We search 11 crystals of four elements for one with an effective electron mass of 1.126 mₑ, within 0.050 mₑ. One candidate at a time is calculated with PBEsol in VASP.

Each candidate's band gap is known from earlier calculations. The values are:

| candidate | band gap (eV) |
|---|---|
| Al8C4S3O (R3m) | 0.30 |
| Ti4SN4O (Cm) | 1.80 |
| Ca2ScTaO6 (Fm-3m) | 3.12 |
| Li4Zn4AsP3 (P-43m) | 0.88 |
| MgPb4SeS4 (Cm) | 0.45 |
| Cs2MgS2O6 (R-3m) | 4.80 |
| Cs2PdPt2S4 (C2/m) | 1.17 |
| AlGaIn6N8 (P3m1) | 0.32 |
| LuTaSi2O8 (I-4m2) | 3.53 |
| Ta3NbAl4O16 (Immm) | 1.67 |
| KLiBi2O6 (R3) | 0.31 |

The choice is guided by earlier results for crystals of four elements. In these, the crystals with a larger band gap mostly also have a larger effective electron mass.

The first candidate is KLiBi2O6. Its effective electron mass comes out as 0.970 mₑ. This is too low, so the next candidate should have a larger band gap. We take Li4Zn4AsP3, whose band gap is 0.88 eV. It gives 0.289 mₑ. For Li4Zn4AsP3, the value went the wrong way, contrary to the rule of thumb. This shows that the band gap is not the only factor. We continue. To raise the result, we choose a larger band gap. The candidate Ca2ScTaO6 (3.12 eV) gives 0.529 mₑ. Too low. Following the rule of thumb, we pick Cs2MgS2O6, with a larger band gap of 4.80 eV. The result is 1.116 mₑ. This result is within the tolerance, so this is the crystal being sought.